**Which of the crystals that contain titanium reaches a target Young's modulus**

Which of 15 crystals that contain titanium has a Young's modulus of 78 GPa, within 8 GPa? We calculate the Young's modulus candidate by candidate with SevenNet-0+D3(BJ) in SevenNet. We take the volume per atom of each candidate from earlier calculations and collect it in the table below.

| candidate | structure | volume per atom (Å³) |
|---|---|---|
| Hf2Ti2Br3N4Cl | Pm | 18.94 |
| Mg2ZrTi3O10 | Cm | 12.02 |
| HfTiPb2O6 | Amm2 | 13.60 |
| TiSnS4 | P3m1 | 20.54 |
| Ba2TiPbO6 | P4/mmm | 14.43 |
| Ba4Hf2TiPbO12 | I4/mmm | 14.47 |
| TiSiO4 | R-3m | 20.44 |
| TiSi3Sn2O12 | P2 | 15.07 |
| Sr2ZrTiO6 | Amm2 | 13.54 |
| SrTi2PbO6 | Fm-3m | 12.14 |
| Ti2SiSnO8 | Cmm2 | 10.29 |
| HfTiSe4 | P2_1 | 20.99 |
| Sc2TiSiO7 | Cm | 12.35 |
| ZrHf2TiS8 | P2/m | 20.65 |
| Hf3TiSe8 | P1 | 21.60 |

Among crystals that contain titanium, a larger volume per atom has mostly gone together with a lower Young's modulus in earlier results, and the search makes use of this.

We start with Ti2SiSnO8. The calculation gives 274 GPa. This is too high, so we take a crystal with a larger volume per atom next: TiSiO4, whose volume per atom is 20.44 Å³. It gives 79 GPa. The value meets the target of 78 GPa within the tolerance, so this crystal is the one we want.